Which of 8 crystals with the rock-salt structure has a minimum direct gap of 3.674 eV, to within 0.100 eV? We calculate the minimum direct gap with HSE03 in VASP 6.6.1, one candidate at a time. We did not relax the structures with the same method: that step had already been done with r2SCAN.

We start from the mean atomic mass of the candidates, known in advance and given in the following table.

| candidate | mean atomic mass (u) |
|---|---|
| NaBr | 51.4 |
| LiBr | 43.4 |
| AgBr | 93.9 |
| YbTe | 150.3 |
| SrS | 59.8 |
| PbTe | 167.4 |
| CdO | 64.2 |
| ZnO | 40.7 |

We let earlier results for crystals with the rock-salt structure guide the choice. In those, a higher mean atomic mass mostly came with a smaller minimum direct gap.

The search opens with NaBr. Its minimum direct gap is 5.176 eV. Since we are above the target, we choose a crystal with a higher mean atomic mass. AgBr, at 93.9 u, gives 3.559 eV. The value lies below the target. Moving to a lower mean atomic mass, we calculate CdO, whose mean atomic mass is 64.2 u, and get 1.942 eV. Here the rule of thumb fails: the result for CdO moved away from the target. The mean atomic mass alone does not fix the outcome, and we keep searching. We fall short of the target, so the next candidate is SrS, with a lower mean atomic mass of 59.8 u. Its result is 3.754 eV. That is close enough to the target of 3.674 eV, so this crystal is our answer.